Strain normal to the plane of AlB2N3 (Cmc2_1) as a function of biaxial strain in the (010) plane

We search for the biaxial strain in the (010) plane that brings the strain normal to the plane of AlB2N3 (Cmc2_1) to 0.73 % ± 0.08 %, using PBE in VASP. Only -1.6, -0.8, +0.8 and +1.6 % can be used as settings for the runs.

The search begins at +1.6 %, with a result of −0.74 %. The current value is too low. It is known that a crystal that is stretched in a plane usually gets thinner across it. Accordingly, −0.8 % comes next and yields 0.38 %. The last two runs, joined by a straight line, point to about −1.55 %. At −1.6 %, the nearest setting available, the result is 0.78 %. The tolerance is met, and the search concludes.